I was looking for one among 11 crystals that contain oxygen with a band gap of 3.8 eV, to within 0.2 eV. Each candidate was calculated in turn in VASP using optB88-vdW.

For every candidate the mean atomic mass was already available, as listed below.

```
candidate           mean atomic mass (u)
BaTiO3 (Amm2)                      46.64
SrNiO2 (P4/mmm)                    44.58
Ba2ScBiO6 (R-3)                    62.46
Sn2Bi2O7 (Fd-3m)                   69.76
SiO2 (I-42d)                       20.03
YAlO3 (P6_3/mmc)                   32.78
Sr2ScBiO6 (R-3)                    52.52
YAlO3 (R-3c)                       32.78
LiNb2AgO6 (R3)                     39.66
In2O3 (R-3c)                       55.53
BaSrZrTiO6 (F-43m)                 46.00
```

For crystals that contain oxygen, a higher mean atomic mass had mostly gone with a smaller band gap in earlier results. I chose candidates with that in mind.

My first pick was Sr2ScBiO6, with a result of 1.9 eV. The result fell short, so the next pick was LiNb2AgO6, which has a lower mean atomic mass (39.66 u). That gave 2.1 eV. Too low, so I moved to a lower mean atomic mass and tried SiO2, whose mean atomic mass is 20.03 u. The result was 5.8 eV. Too high, so I moved to a higher mean atomic mass and tried YAlO3 (P6_3/mmc), whose mean atomic mass is 32.78 u. The result was 3.7 eV. That matched the target of 3.8 eV within the tolerance, which made this crystal the answer.